Selection of a crystal from crystals that contain selenium by its band gap

Among 11 crystals that contain selenium, one with a band gap of 2.130 eV is sought. The tolerance is 0.100 eV. Calculations use G0W0@PBE in VASP and cover one candidate per run. Each crystal structure was first relaxed with PBEsol. The present values were calculated afterwards.

The candidates and their known mean atomic masses are as follows.

```
candidate,mean atomic mass (u)
InTlTeSe (Ima2),131
Tl3AsSe2S (Cm),125
K3BaSe2Br (P4/mmm),70
MgCdSe2 (P3m1),74
MgZnSe2 (R3m),62
MgSe (NiAs type),52
ZnHgSeS (Pmm2),94
SiSe2 (I-42d),62
HgPbSe2 (P3m1),141
Zn2Sn2SeS3 (P3m1),68
CsMgAgSe2 (P-4m2),85
```

For crystals that contain selenium, earlier results link the mean atomic mass to the band gap. A higher mean atomic mass mostly means a smaller band gap. Candidates are chosen accordingly.

1. The first calculation is for MgSe. The result is 3.589 eV.
2. The last result is too high. A crystal with a higher mean atomic mass is next. This is CsMgAgSe2, with a mean atomic mass of 85 u. It gives 1.010 eV.
3. Linear estimate: mean atomic mass of about 71 u. Nearest remaining candidate: K3BaSe2Br, at 70 u. Result: 2.122 eV.

This is the crystal looked for. The search concludes.